# Films that contain potassium: search by ionisation energy

Problem: which of 11 films that contain potassium has an ionisation energy of 4.811 eV within 0.200 eV? The ionisation energy is calculated one candidate at a time with LDA in CP2K 2026.2. The atomic positions and cell shapes come from an earlier relaxation with PBEsol. Values of band gap for the candidates, from earlier calculations:

| candidate | crystal structure | film | band gap (eV) |
|---|---|---|---|
| KTlCl2(10-10) | P-3m1 | 15.0 Å | 3.443 |
| KLaTi2O6(100) | I-42m | 5.5 Å | 3.048 |
| KAlTe2(101) | I4/mcm | 8.0 Å | 1.882 |
| KBrF6(11-20) | R-3 | 3.8 Å | 3.782 |
| KTiPBr(11-20) | R3m | 3.8 Å | 0.152 |
| K3Na2Cl5(010) | Immm | 12.1 Å | 4.774 |
| KTi2AlO6(110) | Amm2 | 4.3 Å | 3.146 |
| KF(110) | rock salt | 20.6 Å | 4.876 |
| KLaTiO4(100) | P4/nmm | 9.5 Å | 2.415 |
| K3Sb(0001) | P6_3/mmc | 10.7 Å | 0.509 |
| K2MnF4(001) | I4/mmm | 6.6 Å | 0.967 |

Earlier results for films that contain potassium show that those with a larger band gap mostly have a higher ionisation energy. This guides the choice of the next candidate.

1. Starting with KTiPBr(11-20), the calculated ionisation energy is 3.231 eV.
2. Too low. Next: KAlTe2(101), with a larger band gap (1.882 eV). Result: 4.910 eV.

This is the crystal sought. The search is complete after two runs.